Task: find the share of Br replaced by Cl that brings the lattice parameter a of Ta3Br8 (single layer) to 6.984 Å. The result may deviate by 0.020 Å. We compute with PET-OMAD-S in UPET. We can run the calculation at 0, 25, 50, 87.5 and 100 %, and at no other setting.

The search begins at 100 %. This gives 6.668 Å. An extreme setting was tried first. The value there is too low. Only one direction is left open. Setting 50 % is run next. It yields 6.858 Å. A straight line through the last two runs reaches the target at about 17 %. The nearest available setting is 25 %. It gives 6.893 Å. Right direction, too small a step. The next run goes further, to 0 %. It returns 6.988 Å. The target of 6.984 Å is met within the tolerance. The search stops here.